We wanted to find the biaxial strain in the (0001) plane at which the in-plane stress of Al2O3 (R-3c) came to 5.5 GPa, within 1.0 GPa, and answered this with PET-OMAD-S calculations in UPET. Only -2, -1, +1 and +2 % were open to calculation, so the answer had to be chosen from among these values.

A first run was made at +2 %. It gave 10.1 GPa.

Given a value that was too high, and given that more stretching needs more tensile stress, the search moved to −1 %. The calculation returned −5.6 GPa.

From the last two runs, a linear estimate put the target at about +1.1 %. The nearest setting we could use was +1 %. It gave 5.2 GPa.

The value was within the tolerance of the target, which ended the search.